### Strain along [010] under uniaxial stress required for a target volume per atom of HfTiSi2 (P2_1/m)

At which strain along [010] under uniaxial stress does the volume per atom of HfTiSi2 (P2_1/m) reach 16.19 Å³, within 0.01 Å³? Calculations with PET-OMat-S in UPET 0.3.1 answer this. Runs can be performed at -1, 0, +1 and +2 % and at no other setting.

First run: 0 %, with 16.12 Å³. Because stretching a crystal usually gives it more volume, a value that is too low calls for a move to +1 %. That setting gives 16.19 Å³. The result is within the tolerance, so the search stops here, after two runs.